Identifying films that contain antimony with a target ionisation energy

Using VASP 6.6.1 at the HSE06 level, we calculate the ionisation energy of 12 films that contain antimony one at a time until a value of 5.200 eV, within 0.080 eV, is found. The crystal structures had previously been relaxed with r2SCAN.

The band gap of each candidate, known from earlier calculations, is listed below.

| candidate | crystal structure | film | band gap (eV) |
|---|---|---|---|
| SrCaSb(100) | I4/mmm | 4.8 Å | 0.523 |
| Al3SbAs2(11-20) | P3m1 | 8.3 Å | 1.599 |
| In3Sb2As(010) | Imm2 | 20.3 Å | 0.708 |
| AlGa2Sb2As(11-20) | P3m1 | 8.5 Å | 1.432 |
| GaSb(110) | zinc blende | 4.4 Å | 1.632 |
| Al2GaSb3(11-20) | P3m1 | 4.3 Å | 1.986 |
| CaMg2Sb2(10-11) | P-3m1 | 17.7 Å | 1.509 |
| YPtSb(110) | half-Heusler | 4.6 Å | 0.526 |
| BeSnSb2(110) | I-42d | 14.9 Å | 0.447 |
| Al2Ga3Sb5(100) | Imm2 | 4.3 Å | 1.805 |
| GeSnSb2Te5(010) | Cm | 12.4 Å | 0.876 |
| GaIn2Sb2As(11-20) | P3m1 | 6.6 Å | 0.807 |

Among films that contain antimony, previous calculations show that a larger band gap generally accompanies a higher ionisation energy. The selection is informed by this correlation.

The initial calculation, for Al2Ga3Sb5(100), returns an ionisation energy of 5.402 eV. With the value too high, a smaller band gap is sought, and GaSb(110) (1.632 eV) is selected. It returns 5.238 eV. This crystal thus satisfies the target, and the search ends after two runs in total.